For Al8Sb4AsP3 (R3m), we look for the pressure that brings the lattice parameter c to 20.565 Å, allowing a tolerance of 0.030 Å. Each run is a calculation with CHGNet 0.3.0 in the chgnet package. We should keep in mind that runs can only be made at the following settings: 0, 1.5, 3 and 4.5 GPa.

We begin at 0 GPa and obtain 20.778 Å. The value so far is too high. Since pressure usually shortens the lattice parameters, the next setting should lie on the side this indicates, and so we take 3 GPa, which gives 20.500 Å. The runs at 0 GPa and 3 GPa fall on either side of the target. So 1.5 GPa is next, and it yields 20.636 Å. No setting delivers a result within the tolerance. The target of 20.565 Å is bracketed by the adjacent settings 1.5 GPa and 3 GPa, but neither one is close enough. We therefore report 3 GPa, with 20.500 Å, as the nearest, and note that a linear estimate puts the target at about 2.3 GPa.